**The shear modulus of crystals that contain cadmium and the search for a target value**

The question in this part is which of 9 crystals that contain cadmium has a shear modulus of 23 GPa, within 1 GPa, where the shear modulus is calculated for one candidate at a time with MACE-MPA-0 in MACE.

For each of the candidates, the mean nearest-neighbour distance had already been calculated previously, and the values are listed below.

| candidate | structure | mean nearest-neighbour distance (Å) |
|---|---|---|
| Zn4CdS5 | R3m | 2.373 |
| Mg2CdAsP | Pmm2 | 2.676 |
| Mg2ZnCd5O8 | Cm | 2.065 |
| Cd4Te2SeS | Pm | 2.684 |
| CdF2 | fluorite | 2.378 |
| Zn4CdHg3Se8 | R3m | 2.545 |
| Mg2ZnCd3Te2Se4 | Cm | 2.628 |
| MnCdTe2 | C2/m | 2.941 |
| Mg2ZnCdSe4 | I-42m | 2.551 |

Since earlier results for crystals that contain cadmium show that a larger mean nearest-neighbour distance generally comes with a lower shear modulus, this was used as a guide in the search. The first calculation was done for Zn4CdS5, and the result is 27 GPa. The value is above the target, so the search moves to a candidate with a larger mean nearest-neighbour distance. This is Zn4CdHg3Se8, whose mean nearest-neighbour distance is 2.545 Å, and it gives 17 GPa. According to a straight line through the last two results, a mean nearest-neighbour distance of about 2.442 Å should meet the target. The closest of the remaining crystals is CdF2, with 2.378 Å, which gives 23 GPa. As this falls within the allowed deviation from 23 GPa, this crystal is the one that was sought, and the search stopped here.